Which of 10 crystals that contain silicon has an effective hole mass of 0.612 mₑ, within 0.070 mₑ? We compute the effective hole mass one candidate at a time with PBE in CP2K.

The table lists the band gap of each candidate, taken from earlier calculations.

| candidate | structure | band gap (eV) |
|---|---|---|
| Si2GePb3C6 | P31m | 0.976 |
| MgZnSi2P4 | P2_1 | 1.560 |
| Zr2HfSiO8 | I-4 | 4.023 |
| SiPbB2O6 | R-3 | 4.385 |
| Zr2HfTiSi4O16 | C2 | 2.402 |
| Sc2Si3N4O3 | P-42_1m | 2.372 |
| ZrSi2GeO8 | R3m | 3.784 |
| Si2GeCO8 | P3 | 3.889 |
| MgZnSiO4 | C2/m | 2.961 |
| Si3Ge2O10 | Imm2 | 4.318 |

For crystals that contain silicon, earlier results mostly pair a larger band gap with a larger effective hole mass, and this guides the search.

The first candidate is Si2GePb3C6, with an effective hole mass of 0.312 mₑ. Since the value is too low, we pick MgZnSi2P4 with its larger band gap (1.560 eV) and obtain 0.388 mₑ. A linear estimate from the last two results points to a band gap near 3.281 eV, so we take MgZnSiO4 (2.961 eV), the nearest remaining, and get 2.933 mₑ. Above the target, hence Sc2Si3N4O3 next, whose band gap of 2.372 eV is smaller. Result: 1.876 mₑ. The search ends without a match. The results so far and the search rule put the wanted band gap between 1.560 eV and 2.372 eV, and no untried candidate falls in that range. The closest result was that of MgZnSi2P4, at 0.388 mₑ.